**Finding the strain along [0001] under uniaxial stress that gives Mg2ZnO3 (P-3m1) a target minimum direct gap**

Runs with revPBE+D3(BJ) in SIESTA 5.4.2 are used to find the strain along [0001] under uniaxial stress at which the minimum direct gap of Mg2ZnO3 (P-3m1) equals 3.200 eV within 0.010 eV. Calculations are available only at the following settings: 0, +1, +2 and +3 %.

Starting at 0 %, the run gives 3.361 eV.
Starting at an extreme setting gave a value above the target. The remaining candidates therefore all lie on one side, and +1 % is tried next. The result is 3.287 eV.
From the last two runs, a linear estimate gives about +2.2 %. The closest available setting, +2 %, yields 3.207 eV.
The search is complete, since the result now meets the target of 3.200 eV within the tolerance. It used three runs.